**Choosing the thickness of a film with (111) faces at which Ni3Ge (Cu3Au type) attains a required density of states near the Fermi level**

For Ni3Ge (Cu3Au type), which thickness of a film with (111) faces gives a density of states near the Fermi level of 1.487 states/eV per atom, within 0.020 states/eV per atom? We answer this with calculations in VASP 6.6.1, using PBEsol. The choice of settings is limited to 4.1, 6.1, 8.1 and 10.2 Å, and no further values can be calculated.

At 6.1 Å, the starting point, the result is 1.279 states/eV per atom. This is below the target. With only one result, the direction is not yet known, so a second run at 10.2 Å is needed. It yields 1.121 states/eV per atom.

The last step led away from the target, so we change direction and run at 4.1 Å. The result is 1.479 states/eV per atom. That is close enough to the target to count, and the search ends here.